**Dependence of the in-plane stress of Au6PdPt (P4/mmm) on biaxial strain in the (001) plane**

Calculations with EAM in LAMMPS 22 Jul 2025 are used to identify the biaxial strain in the (001) plane that brings the in-plane stress of Au6PdPt (P4/mmm) to 0.9 GPa, within 0.2 GPa. Only the settings -2.4, -1.2, +1.2 and +2.4 % are accessible to calculation.

A first calculation is carried out at -1.2 % and returns -1.3 GPa. The result so far is too low. The relation that more stretching needs more tensile stress determines the side on which the search continues, and the calculation at +2.4 % yields 1.8 GPa. A linear estimate based on the last two results places the target near +1.4 %. The run is therefore made at +1.2 %, the closest available setting, and yields 1.0 GPa. The value falls within the accepted tolerance, which brings the search to an end after three runs.

The complete set of runs is given in the table below, in chronological order.

```
strain (%)  in-plane stress (GPa)
-1.2                         -1.3
2.4                           1.8
1.2                           1.0
```